Among 10 crystals of four elements, we look for a band gap of 1.09 eV, give or take 0.07 eV. The candidates are calculated one after another using PBEsol in ABINIT 10.8.3. The geometries used here come from an earlier relaxation with LDA.

The table below gives the known mean atomic mass of each candidate.

| candidate | structure | mean atomic mass (u) |
|---|---|---|
| Al2Ga3As2P3 | R3m | 51 |
| YSc2InO6 | R3 | 39 |
| AlPb2BiO6 | P4/mmm | 75 |
| Al2Ga3Sb3As2 | R3m | 78 |
| AlGa2InS6 | R3 | 47 |
| Sc8AlInN10 | P2/m | 32 |
| CdHgSeS | R3m | 106 |
| BaSrTi2O6 | Fm-3m | 42 |
| SiGeSn2O8 | C2/m | 39 |
| HgPbSeS | R3m | 130 |

Earlier results give us a hint for crystals of four elements. Those whose mean atomic mass is higher mostly have a band gap that is smaller, so we pick candidates with that in mind. The search begins with Al2Ga3Sb3As2, which gives 0.00 eV. Since the result is below the target, we pick a crystal with a lower mean atomic mass, namely AlGa2InS6 (47 u). It gives 1.07 eV. This is close enough, so the search ends with this crystal after two runs.